**Searching crystals of space group P3m1 that contain selenium for a wanted density**

Out of 12 crystals of space group P3m1 that contain selenium, which one has a density of 6.33 g/cm³ (within 0.10 g/cm³)? To find out, we calculated the density for the candidates one after the other, using r2SCAN+rVV10 in the unnamed code. We already have the mean atomic mass for all candidates. It is given in the following table.

```
candidate    mean atomic mass (u)
Zn5CdTe3Se3                 88.25
In5SbTe7Se2                116.47
V2TeSe2S                    69.91
WMoSe4                      99.28
Ti2VSe2S4                   48.10
ZrWSe4                      98.49
W2TeSe3                    122.03
GeBi3SbSe7                 114.51
Ga5SbTe7Se2                101.43
In8TeSe6S                   97.00
Sb2TeSe                    112.52
HfSnTe2Se2                 118.39
```

Previous results for crystals of space group P3m1 that contain selenium suggest that the mean atomic mass and the density tend to rise together: a higher mean atomic mass mostly means a higher density. We let this guide our choice.

We started with GeBi3SbSe7, which gives 6.93 g/cm³. This is too high, so next we tried a crystal with a lower mean atomic mass: Ga5SbTe7Se2, whose mean atomic mass is 101.43 u. It gives 6.30 g/cm³. This matches 6.33 g/cm³ within the tolerance, so the search is over.